# Screening crystals of space group C2/m that contain oxygen for a target minimum direct gap

The task is to find, among 10 crystals of space group C2/m that contain oxygen, a crystal whose minimum direct gap is 1.376 eV to within 0.100 eV. The minimum direct gap is computed with AM05 in Quantum ESPRESSO, one crystal after another. We did not relax the structures again, since they had already been relaxed with PBEsol. For each candidate we already have the mean atomic mass, which is shown here.

| candidate | mean atomic mass (u) |
|---|---|
| Na7LiO4 | 19 |
| Sc2Ti2O7 | 27 |
| ZrO2 | 41 |
| TiO2 | 27 |
| Bi4PClO4 | 97 |
| LiCu7O4 | 43 |
| GaInO3 | 47 |
| Bi4PBrO4 | 101 |
| LiAg7O4 | 69 |
| Bi4PIO4 | 106 |

Previous results for crystals of space group C2/m that contain oxygen indicate that the minimum direct gap is mostly smaller when the mean atomic mass is higher. That helps us choose among the candidates.

Our first candidate, ZrO2, gives 4.655 eV.

The value exceeds the target. Next is Bi4PIO4, with a higher mean atomic mass, namely 106 u. The calculation gives 0.274 eV.

A straight line through the last two results puts the target at a mean atomic mass of about 90 u. Of the crystals left, Bi4PClO4 comes nearest (97 u), and it gives 0.296 eV.

As the value falls short of the target, the next candidate is chosen with a lower mean atomic mass. This is LiAg7O4 (69 u), which yields 0.517 eV.

The result is below target, so GaInO3, with a lower mean atomic mass of 47 u, is next. It gives 1.405 eV.

So this is the crystal we were looking for.